## The effective electron mass of crystals of four elements: locating a target value

We have 12 crystals of four elements. We look for one with an effective electron mass of 0.31 mₑ, within 0.03 mₑ. Each candidate is calculated separately with PBE, using Quantum ESPRESSO. From earlier calculations, each candidate has a known band gap. The table gives them.

```
candidate   structure  band gap (eV)
Li2HfMoO6          C2           2.68
ZnCd3Se2S2         Pm           0.60
Zn3Cd2SeS4        R3m           1.19
Ba2BiSbO6       Fm-3m           1.64
YAl10InN12        P-1           3.54
La3Ge2N3O4      I-4m2           0.34
ScAlCu2O4        P2/m           1.96
K4Ag2SbAs        Amm2           1.13
Sc4AlGaN6        Pmmn           0.69
Cd4B3SbO10         Cm           1.76
Si2SnCO8           C2           2.91
In2Cd3GeO8         Cm           0.34
```

Earlier results for crystals of four elements show that those with a larger band gap mostly have a larger effective electron mass. We use this to choose the next candidate.

1. The first candidate is Cd4B3SbO10. Its effective electron mass comes out as 0.89 mₑ.
2. The result lies above the target. So we turn to Zn3Cd2SeS4, which has a smaller band gap of 1.19 eV. Its value is 0.13 mₑ.
3. Too low. We move to a larger band gap and choose Ba2BiSbO6 (1.64 eV). This gives 0.32 mₑ.

This crystal meets the target of 0.31 mₑ. We stop after three runs.